# Which biaxial strain in its plane brings WTeSe (single layer) to the wanted mean nearest-neighbour distance?

At which biaxial strain in its plane does the mean nearest-neighbour distance of WTeSe (single layer) come to 2.6326 Å, within 0.0040 Å? We run r2SCAN calculations in GPAW to find out. We restrict the search to 0, +1.2, +2.4 and +4.8 %, since the setup allows runs at these settings only.

The first run, at 0 %, gives 2.6042 Å. The current value is too low, and stretching a crystal usually moves its atoms apart. The next run therefore uses +1.2 % and returns 2.6129 Å. By a linear estimate, the target lies at about +3.9 %. The run at +4.8 %, the nearest available setting, gives 2.6427 Å. Since the target falls between the values at +1.2 % and +4.8 %, the next run is at +2.4 %. It yields 2.6222 Å. The search ends without a match. Settings +2.4 % and +4.8 % are neighbours and enclose 2.6326 Å, yet both miss the tolerance. Of the two, +4.8 % gives the closer value, 2.6427 Å, and a linear estimate places the target near +3.6 %.